The aim of this series is to determine at which biaxial strain in the (001) plane the density of Sc2InBiN4 (P4/mmm) reaches 7.43 g/cm³, within 0.02 g/cm³. Calculations with PET-OMat-S in UPET 0.3.1 are used to answer this. The available settings are limited to -2, -1, 0, +1 and +2 %, and calculations at intermediate values are not possible.

The initial run was made at 0 % and produced 7.27 g/cm³. The value obtained so far is too low. Since stretching a crystal usually lowers its density, the next run was made at -1 %, which gives 7.37 g/cm³. On a straight-line estimate through the last two results, the target lies at about -1.6 %. The next run was therefore made at -2 %, the nearest possible setting, and gave 7.46 g/cm³. No setting was found. The settings -2 % and -1 % are neighbours, and their results enclose the target of 7.43 g/cm³, but each lies outside the tolerance. The result of -2 %, 7.46 g/cm³, is the closer one. By linear interpolation, the target corresponds to approximately -1.7 %.